At which pressure does the lattice parameter c of GeAs2Te2S2 (Cm) reach 10.7678 Å, within 0.0200 Å? Calculations with LDA in CP2K answer this. Only the values 0, 2, 4 and 6 GPa can be sampled in the calculations.

A first run at 0 GPa yields 11.1155 Å. The last value was too high. It is known that pressure usually shortens the lattice parameters. This points to 2 GPa as the next setting. The run gave 10.9185 Å. A straight line through the last two runs reaches the target at about 3.5 GPa. The nearest available setting is 4 GPa, which gives 10.7671 Å. This is within the tolerance of the target. The search ends here.